**Crystals of space group P3m1 screened for a wanted minimum optical phonon frequency**

This section identifies which of 11 crystals of space group P3m1 has a minimum optical phonon frequency of 26.03 cm⁻¹, within 2.00 cm⁻¹. We calculated candidates one by one with PBE in GPAW 26.7.0. The table lists the mean atomic mass of each candidate, which was already known.

```
candidate	mean atomic mass (u)
ScInN2	46.95
ZnBeTeSe	70.24
Ga2BAs3	62.50
BaCd2TeC	100.35
LiCrAsI	65.19
Na3Li3Bi2	63.47
K2Sn2SbAs	85.38
Al2SbP	51.67
AlGaInSb3	96.13
In3SbAs2	102.68
CdPbS2	95.93
```

The choice of candidates followed a trend from earlier results for crystals of space group P3m1. In these, the minimum optical phonon frequency mostly falls as the mean atomic mass rises.

We began with Al2SbP, which gives 68.95 cm⁻¹. The value is too high. The next candidate, K2Sn2SbAs, has a higher mean atomic mass of 85.38 u and gives 31.57 cm⁻¹. A straight line through the last two results points to a mean atomic mass near 90.38 u. The nearest candidate left is CdPbS2 (95.93 u), and it gives 23.32 cm⁻¹. The search ends here with no result. The mean atomic mass sought lies between 85.38 u and 95.93 u, as follows from the computed values and the search rule. None of the uncomputed candidates falls in this window. The closest result remains that of CdPbS2, at 23.32 cm⁻¹, against a target of 26.03 cm⁻¹.